At what strain along [100] under uniaxial stress does Ni2Pt2Si3Ge (Pm) reach a density of 10.090 g/cm³, to within 0.005 g/cm³? Calculations with PBEsol in Quantum ESPRESSO 7.5 answer this. The set of possible runs is fixed: -2, -1, 0, +1 and +2 %.

We start at 0 %, which gives 10.131 g/cm³. So far the result is too high, and we know that stretching a crystal usually lowers its density. That points to +1 % as the next setting. It gives 10.100 g/cm³. Right direction, not far enough: the next run goes on to +2 % and gives 10.075 g/cm³. The target of 10.090 g/cm³ sits between the values for the adjacent settings +1 % and +2 %, and neither lies within the tolerance. The search therefore stops with no setting found. The best of the two is +1 %, at 10.100 g/cm³, and linear interpolation suggests the target would be reached at about +1.4 %.

The table below lists every run described above, in the order they were carried out.

```
strain (%)  density (g/cm³)
0                    10.131
1                    10.100
2                    10.075
```